Determination of the share of Ga replaced by Sb yielding a specified lattice parameter a for GaAs (zinc blende)

The question is at which share of Ga replaced by Sb the lattice parameter a of GaAs (zinc blende) comes to 5.6242 Å, within 0.0060 Å. It was answered by calculations with LDA using CP2K. Only the values 0, 3.7, 6.25 and 12.5 % can be sampled in the calculations.

The first run, at 6.25 %, gave 5.6775 Å. As the value was too high and the direction of change was not yet known, a second run was made at 12.5 %. It gave 5.7321 Å. A straight line through the last two runs reaches the target at about 0.1 %. The nearest available setting, 0 %, gave 5.6215 Å. With this, the target was reached to within the tolerance after three runs in total.